We determine the pressure at which the lattice parameter a of H4C5 (P2_1/c) reaches 7.60 Å within 0.01 Å, using rVV10 calculations in the unnamed code. Within this study, simulations are restricted to 0, 0.5, 1 and 1.5 GPa.

We start at 0 GPa and obtain 7.77 Å.
Because pressure usually shortens the lattice parameters, a result that is too high points to 0.5 GPa as the next setting. This run gives 7.67 Å.
Next comes 1 GPa, the setting closest to the linear estimate of about 0.85 GPa. It gives 7.60 Å.
Since this matches the target of 7.60 Å within the tolerance, no further runs are needed.